### Setting the band gap of NbNO (I4_1md) by pressure

At what pressure does the band gap of NbNO (I4_1md) reach 3.05 eV, within 0.01 eV? Calculations with PBE0@PBE in GPAW 26.7.0 answer this. The structures were relaxed beforehand with PBE. The choice of setting is limited to 0, 4, 8 and 16 GPa.

At 8 GPa, the result is 3.01 eV. This is too low. With a single run the direction is unknown, so we test 16 GPa and get 2.93 eV. A linear estimate from the last two points gives about 4.0 GPa. We run the closest available setting, 4 GPa, and get 3.05 eV. That is within the tolerance, so no further run is needed. Total: three runs.